At which pressure does the mean nearest-neighbour distance of HfTiSi4 (F222) come to 2.5826 Å, within 0.0020 Å? Calculations with PBE in CP2K 2026.2 answer this. Runs are available only at the following settings: 0, 2.5, 5 and 7.5 GPa.

The search starts at 0 GPa, which gives 2.5954 Å.

The current value is too high. Since pressure usually brings the atoms closer together, the next run uses 2.5 GPa. It gives 2.5829 Å.

This satisfies the tolerance, so no further runs are needed. Total: two runs.